This study searches for the biaxial strain in the (010) plane that brings the strain normal to the plane of WMo (Cmmm) to 0.71 %, to within 0.10 %, using PET-OMAD-S calculations in UPET 0.3.1. Only the settings -1.5, -0.75, +0.75 and +1.5 % were available for the runs.

A first calculation at +1.5 % returns −1.48 %.

At this point the result is too low. It is known that a crystal that is stretched in a plane usually gets thinner across it. This points the search toward −0.75 %, where the value is 0.74 %. The value is close enough to the target, and the search ends after two runs.